The task: find the pressure at which SiC (wurtzite) has a density of 3.35 g/cm³, give or take 0.01 g/cm³. Each trial is an MEAM calculation run in LAMMPS. The available settings are limited to 0, 5, 10 and 20 GPa.

We start at 0 GPa. The result is 3.22 g/cm³. The current value is too low, and pressure raises the density. Both together point to 5 GPa as the next setting. Running it gives 3.28 g/cm³. The last two runs define a straight line that meets the target at around 10.8 GPa. At 10 GPa, the closest setting, we get 3.35 g/cm³. The result falls within the tolerance, so the search is finished after three runs.